In this part we want to find which of 8 crystals that contain sulfur has a minimum direct gap of 1.382 eV, within 0.050 eV. The minimum direct gap is calculated for one candidate at a time with PBEsol+SOC in VASP 6.6.1. Before these calculations, the crystal structures had been relaxed with PBEsol. The known mean atomic mass values of the candidates are these:

```json
[
  {"candidate": "Al4TeSeS2", "structure": "Pm", "mean atomic mass (u)": 47.33},
  {"candidate": "PtS", "structure": "P4_2/mmc", "mean atomic mass (u)": 113.57},
  {"candidate": "HgPbSeS", "structure": "P3m1", "mean atomic mass (u)": 129.71},
  {"candidate": "Cd3HgSeS3", "structure": "P3m1", "mean atomic mass (u)": 89.12},
  {"candidate": "Zr2HfGeS8", "structure": "C222", "mean atomic mass (u)": 57.50},
  {"candidate": "Ga4TeSeS2", "structure": "Pm", "mean atomic mass (u)": 68.70},
  {"candidate": "In4TeSeS2", "structure": "Pm", "mean atomic mass (u)": 91.25},
  {"candidate": "Mg4Se3S", "structure": "P-43m", "mean atomic mass (u)": 45.77}
]
```

Previous results for crystals that contain sulfur suggest that the mean atomic mass and the minimum direct gap tend to move in opposite directions: a higher mean atomic mass mostly means a smaller minimum direct gap. We let this guide our choice. The first candidate is In4TeSeS2, and its minimum direct gap comes out as 1.038 eV. This is too low, so next we tried a crystal with a lower mean atomic mass: Ga4TeSeS2, whose mean atomic mass is 68.70 u. It gives 1.403 eV. That does it. Ga4TeSeS2 comes out at 1.403 eV, and we reached the target of 1.382 eV in two runs.